Among 8 crystals of space group R3m that contain phosphorus, we look for a band gap of 0.790 eV within 0.070 eV. Candidates are run one after another, with PBEsol0 in VASP. Before the calculations, the structures were relaxed with PBEsol. Each candidate's mean atomic mass is given here:

| candidate | mean atomic mass (u) |
|---|---|
| GaInAsP | 72.6 |
| In5Sb3AsP | 104.5 |
| AlInP2 | 50.9 |
| Al2GaInP4 | 45.3 |
| GaAlP2 | 39.7 |
| Al2AsP | 40.0 |
| Ga2AsP | 61.3 |
| ScGaAsP | 55.1 |

Among crystals of space group R3m that contain phosphorus, mean atomic mass and band gap mostly move in opposite directions: a higher mean atomic mass tends to mean a smaller band gap. This guides our choice. We calculate Al2AsP first and get 2.686 eV. Too high. Next is GaInAsP, whose mean atomic mass is higher, at 72.6 u. The result is 1.725 eV. A straight line through the last two results puts the target at a mean atomic mass of about 104.3 u. Of the remaining crystals, In5Sb3AsP comes nearest (104.5 u). It gives 0.227 eV. Across three runs, the search did not reach its goal. The data and the guiding rule place the wanted mean atomic mass between 72.6 u and 104.5 u. There is no untried candidate in that interval. The nearest value was 0.227 eV, for In5Sb3AsP.